Among 16 films with (11-20) faces, a crystal with a surface energy within 0.030 J/m² of 0.684 J/m² is sought. Each candidate is calculated in turn with HSE06, using the unnamed code. For each candidate, the mean nearest-neighbour distance from earlier calculations is given in the table.

| candidate | crystal structure | film | mean nearest-neighbour distance (Å) |
|---|---|---|---|
| ScInSe2(11-20) | R3m | 9.6 Å | 2.673 |
| CdCN2(11-20) | R-3m | 12.3 Å | 1.493 |
| InBiO3(11-20) | R3c | 8.8 Å | 2.094 |
| In4AsP3(11-20) | P3m1 | 10.5 Å | 2.540 |
| Al2Ga3SbP4(11-20) | R3m | 7.9 Å | 2.367 |
| InHgPSe(11-20) | R3m | 8.4 Å | 2.517 |
| Pb5Te3Se2(11-20) | R-3m | 8.9 Å | 2.954 |
| ZnAl4As4Se(11-20) | R3m | 4.0 Å | 2.378 |
| ZnAlPS(11-20) | R3m | 9.6 Å | 2.300 |
| CsIBr2(11-20) | R-3m | 16.1 Å | 2.978 |
| MgZn2P2(11-20) | P-3m1 | 7.8 Å | 2.437 |
| Zn2Cd3Te3S2(11-20) | R3m | 8.5 Å | 2.538 |
| Mg2CdHgTe4(11-20) | P3m1 | 9.2 Å | 2.758 |
| Zn4CdTeSe4(11-20) | R3m | 6.1 Å | 2.465 |
| SrMg2As2(11-20) | P-3m1 | 4.4 Å | 2.679 |
| ZnInAsTe(11-20) | R3m | 10.7 Å | 2.539 |

For films with (11-20) faces, earlier results indicate that the surface energy is mostly lower where the mean nearest-neighbour distance is larger. The choice of candidates follows this.

The first candidate is Mg2CdHgTe4(11-20), with a surface energy of 0.223 J/m².

Being below the target, this calls for a smaller mean nearest-neighbour distance. InBiO3(11-20), at 2.094 Å, gives 0.945 J/m².

A straight line through the last two results puts the target at a mean nearest-neighbour distance of about 2.334 Å. Of the remaining candidates, Al2Ga3SbP4(11-20) comes nearest (2.367 Å) and gives 0.704 J/m².

The crystal matches the target value 0.684 J/m² within the tolerance, which ends the search.